**Identifying a crystal with a target defect formation energy among helium interstitials**

We sought, among 9 helium interstitials, a crystal with a defect formation energy of 2.8 eV to within 0.1 eV. Candidates were calculated one after another with PBEsol using GPAW 26.7.0. The maximum shift of a host atom of each candidate, known from earlier calculations, is listed in the following table.

```
candidate  crystal structure                                                                      defect  max. shift of a host atom (Å)
As                      R-3m                                           He interstitial, cell of 33 atoms                          0.166
CaH2                    Pnma                                           He interstitial, cell of 25 atoms                          0.220
Al2Se3                    Cc                                           He interstitial, cell of 31 atoms                          0.218
Si3GeO8                 Cmmm                                           He interstitial, cell of 25 atoms                          0.264
Si6Ge5C                   Cm                                           He interstitial, cell of 37 atoms                          0.073
Ge5C                    P3m1                                           He interstitial, cell of 25 atoms                          0.064
MgZnS2                 P-4m2  He interstitial, +1.5% biaxial strain in the (001) plane, cell of 33 atoms                          0.068
Na2BrN                 P-6m2                                           He interstitial, cell of 33 atoms                          0.047
Si15Ge                  Amm2                                           He interstitial, cell of 33 atoms                          0.042
```

Earlier results for helium interstitials show that those with a larger maximum shift of a host atom mostly have a higher defect formation energy. This trend was used to guide the choice among the candidates.

The first candidate, the He interstitial in Al2Se3, gives a defect formation energy of 0.6 eV. With the value below the target, the search moved to the He interstitial in Si3GeO8, a crystal with a larger maximum shift of a host atom (0.264 Å), which gives 2.9 eV. As this value matches the target within the tolerance, the search ends with this crystal, after two runs in total.